We are looking for a crystal among 12 crystals of space group Im-3m that contain copper whose formation energy is 0.2387 eV/atom to within 0.0300 eV/atom. The formation energy is calculated for one candidate after another, using PBEsol in VASP.

The table below lists the mean nearest-neighbour distance for each candidate, taken from earlier calculations.

| candidate | mean nearest-neighbour distance (Å) |
|---|---|
| Sc4CuRu3 | 2.7499 |
| Cu3Ru5 | 2.5585 |
| ZrCu4Pd3 | 2.6158 |
| Co3Cu5 | 2.4255 |
| Y4CuIr3 | 2.9371 |
| Sc4CuAg3 | 2.8981 |
| Ga4Cu | 2.4318 |
| Sc4Cu3Ru | 2.7697 |
| Ca3Cu8 | 2.5830 |
| Zr3Cu4Pd | 2.7378 |
| Sc4Cu3Ag | 2.8248 |
| Y4Cu3Ir | 2.9525 |

Earlier results for crystals of space group Im-3m that contain copper show that those with a larger mean nearest-neighbour distance mostly have a lower formation energy. We used this to guide our choice of candidates.

The calculation for Ca3Cu8, the first candidate, gives −0.0901 eV/atom. We need to bring the value up, so the next crystal should have a smaller mean nearest-neighbour distance. We pick Co3Cu5 (2.4255 Å) and get 0.2484 eV/atom. That matches the target of 0.2387 eV/atom, and so this crystal is the one sought. The search took two runs in total.